Tuning the mean nearest-neighbour distance of Sr3Ti2SnO9 (P4/mmm) by strain along [001] under uniaxial stress

At what strain along [001] under uniaxial stress does the mean nearest-neighbour distance of Sr3Ti2SnO9 (P4/mmm) reach 2.1071 Å, within 0.0007 Å? To be settled by PBEsol calculations in VASP 6.6.1. The available settings are -2.4, -1.6, -0.8 and 0 %. No runs are possible between or beyond them.

Starting at 0 % gives 2.1159 Å.

As the value is too high and stretching a crystal usually moves its atoms apart, the search moves to -1.6 %. This gives 2.1070 Å.

Inside the tolerance, so search finished. Total: two runs.

An interpolation between the runs puts the exact value of 2.1071 Å at about -1.582 %.